The question is which of 10 crystals that contain lithium reaches an effective hole mass of 2.053 mₑ, with a tolerance of 0.050 mₑ. Candidates are calculated individually with PBEsol in FLEUR.

The table lists the band gap of each candidate, taken from earlier calculations.

```
candidate,structure,band gap (eV)
LiNbS2,P6_3/mmc,0.65
CaLiH3,cubic perovskite,1.06
LiNbO2,P6_3/mmc,1.67
CsLiTe,P4/nmm,2.25
BaCaLi2H6,Fm-3m,1.72
K3LiI4,Pm-3m,3.40
Na2LiAlH6,Fm-3m,2.48
Li2O,Pn-3m,2.68
LiMgAs,half-Heusler,1.26
Cs2LiAgCl4,P4mm,2.53
```

The choice is guided by earlier results for crystals that contain lithium: a larger effective hole mass is mostly found where the band gap is larger. The search starts with LiNbS2, which gives 0.581 mₑ. The value falls short of the target, so the search moves to a larger band gap. Li2O, at 2.68 eV, gives 2.029 mₑ. The value falls inside the tolerance. This is the crystal the search was for.